**Finding the pressure that gives Na2S (antifluorite) the desired isotopically pure lattice thermal conductivity at 300 K**

At which pressure does the isotopically pure lattice thermal conductivity at 300 K of Na2S (antifluorite) come to 9.20 W/(m K), within 0.50 W/(m K)? The question was answered with PBEsol calculations carried out in VASP 6.6.1. Runs are available at 0, 2, 4 and 8 GPa and at no other settings, which means the setting in question can only be one of these.

A first calculation at 0 GPa yields 6.07 W/(m K).

The first run sat at one end of the available settings, and its value came out too low. That left settings on one side only, so the search moved to 4 GPa, which gave 11.61 W/(m K).

A straight line through the last two runs reaches the target at about 2.3 GPa, so the nearest available setting, 2 GPa, is taken next and gives 8.95 W/(m K).

This satisfies the tolerance, and the search is complete.